The question is which pressure gives Ti2Ta3NbC6 (C2) a lattice parameter c of 5.376 Å, within 0.005 Å. It was answered by calculations with PBE in VASP 6.6.1. Bear in mind that we can only look at 0, 5, 10 and 20 GPa, since those are the settings for which runs can be done here.

The search begins at 0 GPa, which gives 5.434 Å. The value so far is too high. Since pressure usually shortens the lattice parameters, the next setting to try is 10 GPa, which gives 5.377 Å. That is close enough to the target of 5.376 Å, and the search ends.